### Finding the thickness of a film with (111) faces at which CaF2 (fluorite) reaches a target mean nearest-neighbour distance

The question here is the thickness of a film with (111) faces at which the mean nearest-neighbour distance of CaF2 (fluorite) comes to 2.361 Å, within 0.001 Å. It is answered by calculations with PBE in Quantum ESPRESSO. Calculations can be done at 6.4, 9.6, 12.7 and 15.9 Å and at no other setting.

The first value, obtained at 15.9 Å, is 2.376 Å. A value that is too high at the outermost setting leaves a single direction open. The search therefore continues with 12.7 Å and obtains 2.374 Å.

The last change went the right way without reaching the target. Continuing to 6.4 Å gives 2.362 Å. The result lies close enough to 2.361 Å, so the search stops after three runs.